**Reaching a chosen volume per atom in In4Sb3As (P-4m2) by adjusting pressure**

Our aim is to tune the pressure until the volume per atom of In4Sb3As (P-4m2) equals 32.18 Å³ within 0.09 Å³, with every step computed using PET-OMAD-S in UPET 0.3.1. The calculations, however, can only be carried out at 0, 1, 2 and 3 GPa, and at no other settings.

The search opens with a run at 3 GPa, and the result is 31.04 Å³. The result up to this point is too low. It is known that pressure lowers the volume per atom, so the setting has to be shifted accordingly, and with 2 GPa the calculation gives 31.60 Å³. From the last two points, a straight line hits the target at about 1.0 GPa. Running at 1 GPa, as close as the settings allow, yields 32.23 Å³. This meets the target of 32.18 Å³ within the tolerance, and so the search is finished.

The runs described above are gathered in the table that follows, arranged in the order in which they were performed.

| pressure (GPa) | volume per atom (Å³) |
|---|---|
| 3 | 31.04 |
| 2 | 31.60 |
| 1 | 32.23 |